**In search of the right pressure: the lattice parameter a of Ag (bcc)**

Calculations with AM05, performed in SIESTA, are used to locate the pressure at which Ag (bcc) has a lattice parameter a of 3.160 Å, within 0.004 Å. Calculations are available only at the following settings: 0, 2.5, 5, 7.5 and 10 GPa.

The search begins at 0 GPa, where the result is 3.239 Å. It is well established that pressure usually shortens the lattice parameters. As the current result was too high, the setting 5 GPa was the sensible next choice, and it returned 3.195 Å. A linear estimate from the two most recent results points to roughly 9.0 GPa. The closest setting that can be used is 10 GPa, and it yields 3.159 Å. The result falls within the tolerance, which concludes the search.